Finding the right biaxial strain in the (001) plane for the volume per atom of ZrSi3O8 (P-4m2)

For ZrSi3O8 (P-4m2), we want a volume per atom of 20.307 Å³ (within 0.040 Å³) and ask which biaxial strain in the (001) plane gives it. Calculations with PBEsol in VASP were used to find out. Our choice was restricted to the settings we could actually run, which were -3, -1.5, 0, +1.5 and +3 %.

The first run, at 0 %, gives 20.010 Å³. So far the value is too low. We know that stretching a crystal usually gives it more volume, so the next step was +1.5 %, which gave 20.184 Å³. The linear estimate from the last two runs is about +2.6 %. We used +3 %, the nearest available setting, which gives 20.330 Å³. This is close enough to 20.307 Å³, and we are done after three runs.